# Tuning the Fermi velocity of NbN (NiAs type) through the biaxial strain in the (0001) plane

The question was at which biaxial strain in the (0001) plane the Fermi velocity of NbN (NiAs type) reached 4.66 ×10⁵ m/s, within 0.01 ×10⁵ m/s. We answered it with PBE calculations in FLEUR. The crystal structures had been relaxed with PBEsol before these calculations. The answer had to come from runs at -1, -0.5, 0, +0.5 and +1 %. Those were the only settings allowed.

At 0 %, the first run gave 4.72 ×10⁵ m/s. The value lay above the target. One run could not tell us which way to move. At −0.5 %, we got 4.69 ×10⁵ m/s.

From the last two runs, a straight line gave about −1.00 %. We took −1 %, the closest available. It gave 4.66 ×10⁵ m/s. The target was 4.66 ×10⁵ m/s, and this result fell within the tolerance. The search ended.